We search 13 crystals that contain titanium for a transverse speed of sound of 2.0 km/s. The tolerance is 0.1 km/s. Candidates are calculated one at a time with PET-OMat-S in UPET.

The mean atomic mass is available for all candidates:

```
candidate   structure  mean atomic mass (u)
TiTaNb2C2        P3m1                  73.1
Ti3NbSi4         Pmmm                  43.6
ZrHfTi2Si8       Amm2                  49.2
TiW2           I4/mmm                 138.5
Zr2Ti2VN5        Immm                  39.9
Hf2Ti2N3          R3m                  70.7
TiNbSi2          Immm                  49.2
Ti3WSi2Ge2         Pm                  66.1
TiCo6W         P4/mmm                  73.2
TiTaAl4          P2/m                  56.1
TiW3N2           Imm2                 104.6
Li4ZrTi3         I4mm                  32.8
ZrTi3Re8         P3m1                 143.7
```

For crystals that contain titanium, mean atomic mass and transverse speed of sound tend to move in opposite directions. A higher mean atomic mass mostly means a lower transverse speed of sound. This trend steers the search. The first candidate is TiCo6W. Its transverse speed of sound comes out as 3.4 km/s. The result is too high. TiW2 has a higher mean atomic mass, namely 138.5 u. It comes out at 2.0 km/s. This is the crystal we wanted. No further candidates are needed.